At which strain along [010] under uniaxial stress does the minimum direct gap of Al2In2As3P (Cm) reach 1.69 eV, within 0.01 eV? I answer this question with calculations using GLLB-SC in GPAW 26.7.0. I did not relax the structures with the method used for the properties but beforehand, with PBEsol. The available data are limited to the settings -2.4, -1.6, -0.8 and 0 %.

At -0.8 %, the starting point, the result is 1.74 eV. As the value is too high and its dependence on the setting is not yet known, I made a second run at -1.6 %. It gives 1.69 eV. That is close enough to 1.69 eV, and the search is complete.